Which of 12 crystals of space group I-4m2 has a maximum zone-centre phonon frequency without LO shift of 400.5 cm⁻¹, within 30.0 cm⁻¹? To find out, the maximum zone-centre phonon frequency without LO shift is calculated with PET-OMAD-S in UPET for one candidate at a time.

Values of the bulk modulus, known from earlier calculations, are available for all candidates and are gathered below.

\begin{tabular}{lr}
\hline
candidate & bulk modulus (GPa) \\
\hline
KNaPdH4 & 18.4 \\
Si2Ge3Sn & 63.9 \\
Al2GaP2N & 108.0 \\
CdHg2Te3 & 38.3 \\
GaB2P3 & 127.3 \\
Al2GaSb2As & 54.3 \\
Cd5Se4S & 52.8 \\
AlIn4Sb5 & 43.3 \\
Zn2HgTe2Se & 49.9 \\
SiGe9 & 66.9 \\
VWC & 231.7 \\
AlIn6As7 & 55.2 \\
\hline
\end{tabular}

In the search that follows, one guide is the trend seen earlier for crystals of space group I-4m2: where the bulk modulus is higher, the maximum zone-centre phonon frequency without LO shift is mostly higher as well.

A first calculation, for AlIn6As7, yields a maximum zone-centre phonon frequency without LO shift of 334.6 cm⁻¹. Since the value falls short of the target, the search moves to Si2Ge3Sn, whose bulk modulus of 63.9 GPa is higher. Its result is 375.7 cm⁻¹. That matches the target of 400.5 cm⁻¹ within the tolerance, so this is the crystal that was looked for.